## Screening crystals that contain indium by their shear modulus

We are looking for a crystal among 10 crystals that contain indium whose shear modulus is 39.0 GPa to within 2.0 GPa. The shear modulus is calculated for one candidate after another, using PET-OMat-S in UPET 0.3.1.

The table below lists the formation energy for each candidate, taken from earlier calculations.

| candidate | structure | formation energy (eV/atom) |
|---|---|---|
| Ga5InAs6 | P3m1 | -0.3001 |
| AlGa4InAs6 | Cm | -0.3240 |
| Al2In3BSb3P3 | P31m | -0.1163 |
| In3AsP2 | P4mm | -0.0221 |
| Ga2InBSb4 | P3m1 | 0.1652 |
| MnInNiCu | P4/mmm | -0.0221 |
| Sc6InN7 | R-3m | -1.6400 |
| AlGaIn6N8 | P3m1 | -0.2003 |
| InAgAu2Sn4 | P2/m | -0.0594 |
| Ga2InP3 | P3m1 | -0.3284 |

Among crystals that contain indium, earlier results show that the shear modulus is mostly lower when the formation energy is higher. This guided which candidate we tried.

First we calculate Sc6InN7, which gives 131.3 GPa.

That lies above the target, so we move to AlGa4InAs6, which has a higher formation energy of -0.3240 eV/atom. The calculation gives 35.0 GPa.

A linear estimate from the last two results points to a formation energy of roughly -0.3787 eV/atom. Among the crystals not yet calculated, Ga2InP3 is nearest at -0.3284 eV/atom, and we obtain 39.9 GPa.

This is the crystal we were looking for, so the search ends here after three runs.